At which strain along [110] under uniaxial stress does Sc3AlN4 (P-43m) attain a volume per atom of 13.19 Å³ within 0.01 Å³? I address this question with SevenNet-0+D3(BJ) in SevenNet 0.13.0. For this question I was limited to -1.5, -0.75, 0, +0.75 and +1.5 %.

The initial run at 0 % gives a value of 13.26 Å³. At this point my result was too high. It is known that stretching a crystal usually gives it more volume, so the next setting I chose was −0.75 %, and it yielded 13.22 Å³. From a linear estimate based on the last two runs, I expect the target near −1.31 %. I run the closest available setting, −1.5 %, and obtain 13.18 Å³. The result agrees with 13.19 Å³ within the tolerance, which concluded the search. In total I made three runs.